**Finding the share of Cd replaced by Si that gives TiCdNi (P-62m) a set mean nearest-neighbour distance**

We want the share of Cd replaced by Si at which the mean nearest-neighbour distance of TiCdNi (P-62m) reaches 2.37 Å, within 0.01 Å. PBEsol calculations in the unnamed code answer this. Our data set gives results at 0, 33.3, 66.7 and 100 % only.

The search starts at 0 %, with a result of 2.64 Å. The first run used a setting at one end of the range and gave a value that is too high. Only settings on one side remain. The next run therefore uses 33.3 %, which gives 2.45 Å. The last step goes the right way but not far enough. We move on to 100 %. It gives 2.38 Å. This meets the target of 2.37 Å. The search ends.